Candidates among crystals that contain tin for a wanted maximum zone-centre phonon frequency without LO shift

The target was a maximum zone-centre phonon frequency without LO shift of 420 cm⁻¹, within 20 cm⁻¹. The candidates were 9 crystals that contain tin. I calculated one at a time, with PET-OMat-S in UPET 0.3.1. Earlier calculations give the mean nearest-neighbour distance for each candidate:

```
candidate,structure,mean nearest-neighbour distance (Å)
Ti2V2Si3Sn,Pm,2.5006
NiAu3Sn4,P2/m,2.7040
SiGeSnN4,Pm,1.8171
Sn5C3,Cm,2.2982
MnNi2Sn,Heusler,2.6166
ZrFe2Sn2,I4/mmm,2.7113
Si5Sn7,P3m1,2.6069
Zr3Sn3N8,R-3m,2.1291
ZrHfSn,P-62m,2.9257
```

Earlier results for crystals that contain tin show that those with a larger mean nearest-neighbour distance mostly have a lower maximum zone-centre phonon frequency without LO shift. I used that to pick the next candidate.

The first candidate was SiGeSnN4. Its maximum zone-centre phonon frequency without LO shift came out at 970 cm⁻¹. The value was too high, so the next candidate needed a larger mean nearest-neighbour distance. Ti2V2Si3Sn has 2.5006 Å. Its result was 460 cm⁻¹. Drawing a straight line through the last two points gives a mean nearest-neighbour distance of roughly 2.5542 Å. Si5Sn7, at 2.6069 Å, is the nearest one left. It gave 429 cm⁻¹. That matches 420 cm⁻¹ within the tolerance. This is the one. It took three runs.